The task is to find the biaxial strain in the (001) plane at which the volume per atom of NbN (I4_1md) reaches 10.935 Å³, within 0.020 Å³. Calculations with CHGNet 0.3.0+D3(BJ) in the chgnet package answer this. Calculations are available only at -2.4, -1.2, 0, +1.2 and +2.4 %.

A first calculation at 0 % yields 10.867 Å³. A result that is too low calls for a change of setting. The change is chosen because stretching a crystal usually gives it more volume. +2.4 % is taken next. It yields 11.027 Å³. The last two runs define a straight line. It meets the target at about +1.0 %. The next run is at +1.2 %, the nearest available setting, and gives 10.932 Å³. This value is close enough to the target. The search is complete.